At which share of Ga replaced by Al the density of GaP (zinc blende) comes to 3.666 g/cm³, within 0.090 g/cm³, is settled here by calculations with PBEsol+D3 in GPAW 26.7.0. Within this work, runs are possible at 0, 25, 50, 75 and 100 % and at no other settings.

At 75 %, the first run yields 2.812 g/cm³. One run does not reveal in which direction a higher value lies, so a second run is made at 50 %. The result is 3.248 g/cm³. According to a linear estimate from the last two runs, the target lies near 26 %. The closest available setting, 25 %, gives 3.682 g/cm³. With this value inside the tolerance, the search is complete after three runs.